The question here is which of 15 crystals of space group Pmm2 has a bulk modulus of 312.46 GPa, to within 10.00 GPa. We calculate the bulk modulus for one candidate at a time with MACE-MPA-0 in MACE 0.3.16. From previous calculations, the volume per atom of each candidate is as follows.

```
candidate     volume per atom (Å³)
MnNi6Pt                       11.8
CuAg5Sn2                      18.6
Ir5Re3                        14.6
Ta2WMoP4                      14.8
AlGaIn2Sb4                    32.8
Al2Ni6BiSb                    15.2
Ba10Al10InSn                  32.7
MgZn2HgSe4                    26.2
B4SbAsP2                      13.8
Zr3Hf4Mn                      21.7
TaCd2SbAs4                    28.7
SnPb7                         41.7
CoPdGe2                       14.4
Zr3Hf4Sn                      22.6
ZrHfNb2N4                     11.3
```

The choice is guided by earlier results for crystals of space group Pmm2, in which candidates with a larger volume per atom mostly have a lower bulk modulus.

1. The search begins with B4SbAsP2, giving 157.62 GPa.
2. The value falls short of the target, which points to a smaller volume per atom. The next candidate is ZrHfNb2N4, with 11.3 Å³, giving 309.43 GPa.

That matches the target of 312.46 GPa, and the search stops after two runs.